Which of the crystals that contain copper has the wanted volume per atom

Out of 14 crystals that contain copper, we want one whose volume per atom comes to 11.9 Å³, with a tolerance of 0.5 Å³. The volume per atom is computed with MACE-MPA-0 in MACE 0.3.16, one candidate after another. We already know the mean atomic mass of all candidates. Here it is:

| candidate | mean atomic mass (u) |
|---|---|
| ZnCuSn2O6 (R3) | 46.23 |
| CoCu2Pd3Sn6 (P-3m1) | 101.46 |
| MgGaCu2 (I-4m2) | 55.28 |
| Mg2CuAuSi2 (F222) | 60.88 |
| GaCd2CuSe4 (Cm) | 84.25 |
| Mg3Cu3As4 (P-43m) | 56.32 |
| InCuSn2O6 (Pmm2) | 51.18 |
| CuTeCN (R3m) | 54.29 |
| Cu4SbAs (P4mm) | 75.14 |
| Al2Co2CuPt (P-4m2) | 71.74 |
| CaCu3Ru4O12 (Im-3) | 41.35 |
| In2CuAg (Pmm2) | 100.26 |
| Co3NiCu4 (C2) | 61.21 |
| ScCu2 (I4/mmm) | 57.35 |

Earlier results for crystals that contain copper show that those with a higher mean atomic mass mostly have a larger volume per atom. We use this to guide the choice.

The first candidate is Cu4SbAs, and its volume per atom comes out as 15.5 Å³. Since the result is too high, the next candidate should have a lower mean atomic mass. We take Mg2CuAuSi2 (60.88 u) and get 16.8 Å³. The result for Mg2CuAuSi2 breaks the rule of thumb, a reminder that the mean atomic mass is not the only factor. The search continues. We are above the target. The next crystal, CaCu3Ru4O12, has a lower mean atomic mass (41.35 u) and gives 10.5 Å³. A linear estimate from the last two results points to a mean atomic mass of roughly 45.69 u. The closest candidate left is ZnCuSn2O6, at 46.23 u, which gives 11.8 Å³. That matches the target within the tolerance, and the search ends with this crystal.